Using the unnamed code with LDA, we calculate the shear modulus of 17 crystals that contain carbon one at a time until one comes within 7.0 GPa of 210.5 GPa. The formation energy of every candidate is already known from earlier calculations. The table below collects these values.

| candidate | formation energy (eV/atom) |
|---|---|
| Ta2Nb4C3 (C2/m) | −0.57 |
| TiSiC2 (P3m1) | −0.12 |
| Si2Sn3C (I-4m2) | 0.54 |
| TaC (WC type) | −0.25 |
| Si2Ge3C (I-4m2) | 0.39 |
| SiSn3C4 (P-43m) | 0.58 |
| TaC (P6_3/mmc) | −0.45 |
| WMo2C3 (P-6m2) | −0.23 |
| MoSiC2 (P6_3mc) | 0.29 |
| Tl4C3 (R-3m) | 1.59 |
| Mn6ZnGeC2 (P4/mmm) | −0.08 |
| Hf4CN2 (I4/mmm) | −1.52 |
| Si11C (R3) | 0.09 |
| ZnCr6GeC2 (P4/mmm) | 0.05 |
| Zr5Si2C3 (R-3m) | −0.88 |
| Ti6C5N (C2/m) | −1.17 |
| Si4Ge3C (P-43m) | 0.20 |

Earlier results for crystals that contain carbon show that those with a higher formation energy mostly have a lower shear modulus, which helps guide the choice here.

Our first calculation, for ZnCr6GeC2, yields 105.6 GPa.

That is too low, so we turn to a crystal with a lower formation energy: Ti6C5N, whose formation energy is −1.17 eV/atom. It gives 214.6 GPa.

This is the crystal we were looking for, so the search stops here.